The task: among 10 crystals of space group F-43m, find one with a Fermi velocity of 6.91 ×10⁵ m/s, within 0.30 ×10⁵ m/s. Each candidate takes an LDA calculation in SIESTA 5.4.2, run one after another.

Earlier calculations give the mean nearest-neighbour distance of each candidate:

| candidate | mean nearest-neighbour distance (Å) |
|---|---|
| InCoCuPd | 2.6015 |
| CuAgAuSn | 2.7773 |
| AlNiAg2 | 2.6388 |
| Li2CuSn | 2.6627 |
| Li2CuPb | 2.7249 |
| LiAgPtSn | 2.7508 |
| Li2InNi | 2.6138 |
| Li2AlPt | 2.5729 |
| Mn2CoSb | 2.5391 |
| Li2CuGe | 2.5256 |

Among crystals of space group F-43m, a larger mean nearest-neighbour distance mostly goes with a higher Fermi velocity, according to earlier results. This helps us choose. The first candidate is Mn2CoSb, with a Fermi velocity of 1.34 ×10⁵ m/s. The result is below the target, so we move to a larger mean nearest-neighbour distance. The crystal Li2CuSn, at 2.6627 Å, gives 10.38 ×10⁵ m/s. Fitting a straight line to the last two points suggests a mean nearest-neighbour distance of about 2.6153 Å. The candidate closest to that is Li2InNi (2.6138 Å): 6.99 ×10⁵ m/s. This crystal meets the target within the tolerance, and the search ends after three runs.